# Searching crystals of space group P-3m1 for a given minimum direct gap

The question addressed here is which of 16 crystals of space group P-3m1 reaches a minimum direct gap of 0.90 eV, allowing a deviation of 0.20 eV. Candidates were calculated singly with mBJ in VASP. Before these calculations, all structures were relaxed with PBE. The table below lists the mean atomic mass of each candidate, which is already known.

| candidate | mean atomic mass (u) |
|---|---|
| Sc2O3 | 28 |
| Al2InN3 | 35 |
| ScGaCu2O4 | 38 |
| LuYAl2O6 | 41 |
| YSc2N3 | 37 |
| HfTi2Pb3O9 | 69 |
| Cs4TaBiF12 | 64 |
| AlGaCu2O4 | 36 |
| LaYSc2O6 | 41 |
| ZrTi2Pb3O9 | 64 |
| Ga2O3 | 37 |
| CdSn2S3 | 74 |
| SiGeO4 | 27 |
| GaInCu2O4 | 47 |
| YScF6 | 31 |
| GeSn2S3 | 68 |

Earlier results for crystals of space group P-3m1 show that those with a higher mean atomic mass mostly have a smaller minimum direct gap. This tendency guides the choice of the next candidate. Starting with AlGaCu2O4, the result is 2.72 eV. To lower the result, a candidate with a higher mean atomic mass is needed. GaInCu2O4, at 47 u, gives 1.69 eV. The value lies above the target. Cs4TaBiF12, whose mean atomic mass is higher at 64 u, is therefore calculated next and gives 3.96 eV. With Cs4TaBiF12, the result departed from the target despite the rule of thumb. Other factors besides the mean atomic mass evidently play a part, and the search goes on. As the result exceeds the target, the search moves to a higher mean atomic mass. The next candidate, CdSn2S3 (74 u), yields 0.80 eV. This crystal meets the target within the tolerance and is the one sought.